### Screening crystals that contain tellurium for a target density

We look for a crystal among 11 crystals that contain tellurium whose density is 6.187 g/cm³, to within 0.200 g/cm³. Each candidate is calculated in turn with r2SCAN, using the unnamed plane-wave code. For all candidates, the mean atomic mass is known in advance. The values are as follows.

| candidate | mean atomic mass (u) |
|---|---|
| RbTe2Se6 (R-3m) | 90 |
| Zn3HgTe4 (P-43m) | 113 |
| CdTe (rock salt) | 120 |
| K3NaTeSeO8 (P3m1) | 34 |
| GeSnBi2Sb2Te8 (P2) | 134 |
| PdPtTe4 (P2_1/c) | 135 |
| Zn3Be2Te3Se2 (R3m) | 75 |
| ScGeBiTe4 (Cmme) | 120 |
| TaNbTe8 (P422) | 129 |
| Lu3ZrTe4 (Pm-3m) | 141 |
| NaMg2AlTe4 (I-42m) | 76 |

Since earlier results for crystals that contain tellurium show that a higher mean atomic mass mostly goes with a higher density, the mean atomic mass serves as a guide in this search.

Starting with K3NaTeSeO8, we obtain a density of 3.393 g/cm³.

That is below the target, so we choose RbTe2Se6, whose mean atomic mass of 90 u is higher. It gives 4.264 g/cm³.

This is too low, so a crystal with a higher mean atomic mass is next: CdTe, whose mean atomic mass is 120 u. It gives 7.090 g/cm³.

Following a straight line through the last two results, the target should lie near a mean atomic mass of 110 u. The closest remaining candidate, Zn3HgTe4 at 113 u, gives 6.239 g/cm³.

The search ends with Zn3HgTe4, whose result of 6.239 g/cm³ meets the target after four runs.